The task: find the biaxial strain in the (010) plane at which the volume per atom of ZrO2 (P2_1/c) comes to 11.419 Å³, within 0.020 Å³. The runs use PBEsol in VASP 6.6.1. Each run must use one of the listed settings. These are -1.6, -0.8, 0, +0.8 and +1.6 %.

The first run, at 0 %, gives 11.647 Å³. We know that stretching a crystal usually gives it more volume. The current value is too high. This points to −1.6 % as the next setting. The result is 11.412 Å³. This is within the tolerance. The search ends.